We want to find the shear strain between [0001] and [11-20] at which the minimum direct gap of ScAlN2 (R-3m) reaches 2.46 eV, within 0.01 eV. To answer this, we run PBEsol calculations in Quantum ESPRESSO 7.5. Keep in mind that runs are possible at 0, +1.12, +2.25 and +3.38 % and at no other settings.

We start with 0 % and obtain 2.52 eV. Too high at the first, end-of-range setting. That leaves settings on one side only. The next, +1.12 %, gives 2.49 eV. By a linear estimate through the last two runs, the target lies near +2.2 %. The run at +2.25 %, the nearest available setting, gives 2.46 eV. The result is within the tolerance of the target value, so no further runs are needed. In total the search took three runs.

The table below lists all the runs described above, in the order in which they were carried out.

```
strain (%)  minimum direct gap (eV)
0                              2.52
1.12                           2.49
2.25                           2.46
```